Which pressure gives NaF (rock salt) a minimum direct gap of 7.81 eV? A deviation of up to 0.03 eV is accepted. The minimum direct gap is calculated with r2SCAN+rVV10 in VASP 6.6.1. Runs are possible only at 0, 1.5, 3, 4.5 and 6 GPa.

The first setting tried is 0 GPa. It yields 7.41 eV. The value from the first run is too low. That run used an extreme setting, so every remaining setting lies on one side. We try 3 GPa next and get 7.68 eV. A linear estimate from the last two points gives about 4.4 GPa. We run the closest available setting, 4.5 GPa, and get 7.81 eV. Close enough to the target of 7.81 eV. The search ends after three runs.